Among 9 crystals that contain nitrogen, the search looks for a density of 13.2 g/cm³, within 0.3 g/cm³. Each candidate receives its own calculation with PET-OMat-S in UPET.

The table below gives the known mean atomic mass for all candidates.

| candidate | structure | mean atomic mass (u) |
|---|---|---|
| HfNiN2 | I4_1/amd | 66.30 |
| Zr2HfN3 | C2/m | 67.16 |
| Sc2InBN4 | Cmmm | 33.95 |
| CaLiMg3B3N6 | R-3m | 16.89 |
| TaWMoN3 | R3 | 83.79 |
| MnCoN | Pnma | 42.63 |
| InBAsN | P3m1 | 53.64 |
| WMo2N3 | P6_3/mmc | 69.63 |
| Zr8N5 | P-4m2 | 61.53 |

Among crystals that contain nitrogen, a higher mean atomic mass mostly goes with a higher density, according to earlier results. The search uses this to choose candidates.

The search starts with Sc2InBN4, whose density comes out at 5.2 g/cm³. That is too low, so the next candidate has a higher mean atomic mass: TaWMoN3, with a mean atomic mass of 83.79 u. It gives 13.2 g/cm³. With this match, the search concludes after two runs.